## Zn6WO8 (Fm-3m) and the pressure needed for a target volume per atom

We look for the pressure that brings the volume per atom of Zn6WO8 (Fm-3m) to 10.02 Å³, within 0.03 Å³, using LDA calculations in the unnamed plane-wave code. We can compute the crystal only at 0, 2, 4, 6 and 8 GPa.

A first calculation at 0 GPa yields 10.43 Å³.

The current value is too high. It is known that pressure lowers the volume per atom, so the search shifts to 4 GPa and finds 10.15 Å³.

A linear estimate from the last two results points to about 5.9 GPa. We run the closest setting, 6 GPa, and get 10.02 Å³.

At 6 GPa, the result of 10.02 Å³ lies within the tolerance, and the search ends after three runs.